Which of 12 crystals of space group C2/m has a mean nearest-neighbour distance of 2.2683 Å, within 0.0400 Å? The mean nearest-neighbour distance is calculated with PBEsol in VASP, one candidate at a time. For guidance, here is the known mean atomic mass of each candidate:

```
candidate	mean atomic mass (u)
CaHfH6	28.08
TaAl	103.97
Co2NiSi6	38.34
Nb8CN7	53.33
Fe2As2O7	33.96
NaLi2Bi3S6	71.35
LiCo3O6	27.97
Sb4Te3Se3	110.68
In2Au3	164.11
Sc2Al3InN6	30.81
ZnAl4SnO8	30.00
Co3PtSi8	49.71
```

Earlier results for crystals of space group C2/m show that a higher mean atomic mass mostly goes with a larger mean nearest-neighbour distance. This guides the choice among these candidates.

1. TaAl is calculated first and gives 2.7892 Å.
2. Too high. Next comes Co3PtSi8, whose mean atomic mass is lower at 49.71 u. Its result is 2.3000 Å.

That is within the tolerance. The answer is Co3PtSi8, with 2.3000 Å.